Among 8 films that contain oxygen, we seek one with a minimum direct gap of 3.2 eV (within 0.1 eV). Candidates are calculated singly, with PBE in VASP 6.6.1, until one meets this. Earlier calculations give the mean nearest-neighbour distance for every candidate, as set out in the following table.

| candidate | crystal structure | film | mean nearest-neighbour distance (Å) |
|---|---|---|---|
| Mg2ZnO3(010) | Immm | 8.5 Å | 2.118 |
| Li4WO4(101) | I4/m | 5.9 Å | 1.916 |
| MgGeO3(001) | C2/m | 5.9 Å | 1.906 |
| Si2N2O(110) | Cmc2_1 | 9.4 Å | 1.661 |
| PbCO3(010) | Pnma | 5.2 Å | 1.513 |
| AlNO4(100) | I-4 | 4.6 Å | 1.415 |
| AlGaAg2O4(11-20) | P-3m1 | 4.5 Å | 1.904 |
| MgZnO2(100) | C2/m | 19.3 Å | 2.127 |

Earlier results for films that contain oxygen show that those with a larger mean nearest-neighbour distance mostly have a smaller minimum direct gap. This guides the choice of the next candidate.

We start with Li4WO4(101). Its minimum direct gap is 1.4 eV.

The result is below the target. We therefore move to a smaller mean nearest-neighbour distance and take AlNO4(100) (1.415 Å), which gives 3.2 eV.

This crystal is therefore the one we were looking for, and no further candidates need checking.